Screening crystals that contain hafnium for a chosen minimum direct gap

Goal: among 9 crystals that contain hafnium, a crystal with a minimum direct gap of 1.115 eV (within 0.100 eV). Each candidate was run singly with LDA in Quantum ESPRESSO. For each candidate the mean nearest-neighbour distance had been calculated before. The table gives these values.

| candidate | structure | mean nearest-neighbour distance (Å) |
|---|---|---|
| HfNiSi | half-Heusler | 2.458 |
| HfO2 | P4_2/mnm | 2.051 |
| HfPtSi | half-Heusler | 2.597 |
| Sr2HfTiO6 | P4/m | 2.085 |
| HfO2 | Pca2_1 | 2.048 |
| HfPdSn | half-Heusler | 2.701 |
| HfO2 | P3_221 | 1.914 |
| HfTiO4 | Pc | 1.898 |
| HfGe5N8 | R-3m | 1.929 |

Earlier results for crystals that contain hafnium showed that those with a larger mean nearest-neighbour distance mostly had a smaller minimum direct gap. This guided the choice of candidates.

1. A first calculation on HfTiO4 gave a minimum direct gap of 3.020 eV.
2. The last result was above the target. Next was Sr2HfTiO6, chosen for its larger mean nearest-neighbour distance of 2.085 Å, and it gave 2.700 eV.
3. Since the value was too high, the next candidate needed a larger mean nearest-neighbour distance. HfNiSi, at 2.458 Å, was run and gave 1.048 eV.

That matched the target of 1.115 eV within the tolerance, and the search among crystals stopped here.